**How to find the pressure that gives MoSnSeS3 (P3m1) a wanted lattice parameter a**

Here we search for the pressure that gives MoSnSeS3 (P3m1) a lattice parameter a of 3.50 Å, with a tolerance of 0.01 Å, by running rVV10 calculations in VASP 6.6.1. Runs are available at 0, 1.5, 3 and 6 GPa and at no other settings.

Starting at 1.5 GPa, the calculation returns 3.56 Å. A value that is too high can be corrected with some basic physics: pressure usually shortens the lattice parameters. So we move to 6 GPa. This gives 3.50 Å. This result is close enough to the target, so the search stops after two runs.